The task is to find, among 13 crystals that contain magnesium, a crystal whose effective hole mass is 1.04 mₑ, with a tolerance of 0.08 mₑ. Each candidate is calculated in turn using PBEsol in the unnamed code.

For each candidate, the band gap is already known from previous calculations. These values are collected below.

```
candidate           band gap (eV)
Mg2Nb2O7 (C2/m)              3.40
CaMgSe2 (C2/m)               2.07
MgZnCd2Te2Se2 (P1)           1.04
Mg3Cd2O5 (Immm)              1.38
Mg3Te2Se (Immm)              0.47
MgTeH2O5 (C2/c)              2.46
Mg2ZnCdO4 (P3m1)             0.95
Mg3AsP (Cmme)                0.44
Mg2AlAuTe4 (I-42m)           1.15
Mg4TiSiO8 (F-43m)            4.69
Mg2Zn3Se5 (R3m)              1.50
MgCdSn2P4 (I-4)              0.85
MgSiO3 (R3c)                 5.42
```

Since earlier results for crystals that contain magnesium show the effective hole mass mostly to be larger when the band gap is larger, the candidates are chosen with this in mind. Starting with Mg3Te2Se, we obtain an effective hole mass of 0.48 mₑ. That is too low, so the next candidate is a crystal with a larger band gap: Mg3Cd2O5, whose band gap is 1.38 eV. It gives 1.50 mₑ. The last two results, taken on a straight line, point to a band gap of about 0.97 eV. We therefore take Mg2ZnCdO4, whose band gap of 0.95 eV is nearest, and obtain 1.06 mₑ. This crystal is therefore the one we were looking for, and no further candidates need checking.